This section determines, by PBE calculations in VASP, the biaxial strain in its plane that brings the mean nearest-neighbour distance of CaSn3O4 (single layer) to 2.203 Å within 0.001 Å. Only the settings 0, +1, +2 and +3 % can be computed.

A first calculation at 0 % returns 2.194 Å.

It is known that stretching a crystal usually moves its atoms apart. With the present value too low, the next run uses +2 % and gives 2.200 Å.

The linear estimate based on the last two runs is +3.0 %. At +3 %, the nearest setting available, the result is 2.203 Å.

The result lies within the tolerance, so the search ends here.